### Locating a crystal with a given minimum direct gap among crystals that contain nitrogen

Using HSE06@PBE in GPAW, we calculate the minimum direct gap of 10 crystals that contain nitrogen one at a time until one comes to 6.903 eV, within 0.100 eV. Before these calculations, the structures were relaxed using PBE, which is not the method used for the values here.

The candidates and their known mean atomic masses are as follows.

```
candidate         mean atomic mass (u)
BaCSNCl (P2_1/m)                    46
Ge2SiN4 (P2_1/m)                    33
Zr5SiN8 (I-4)                       43
LiSiNO (Pca2_1)                     16
Y3Al3In2N8 (Pm)                     43
ZnSiN2 (P3m1)                       30
YGaN2 (Cm)                          47
LiAlSi2N4 (I-4)                     18
AlGa2BN4 (Cm)                       29
AlIn2N3 (P-3m1)                     50
```

In earlier results for crystals that contain nitrogen, candidates with a higher mean atomic mass have mostly had a smaller minimum direct gap, which points the search in a useful direction.

1. We start with BaCSNCl, whose minimum direct gap comes out as 5.357 eV.
2. That is too low, so next we take a crystal with a lower mean atomic mass: Ge2SiN4, whose mean atomic mass is 33 u. It gives 4.208 eV.
3. The result for Ge2SiN4 runs against the guide and away from the target, which shows that the mean atomic mass alone does not settle the matter. The search continues. To bring the value up, we pick LiSiNO, whose mean atomic mass of 16 u is lower. This yields 6.857 eV.

That matches 6.903 eV within the tolerance, so this crystal is the one sought, found after three runs.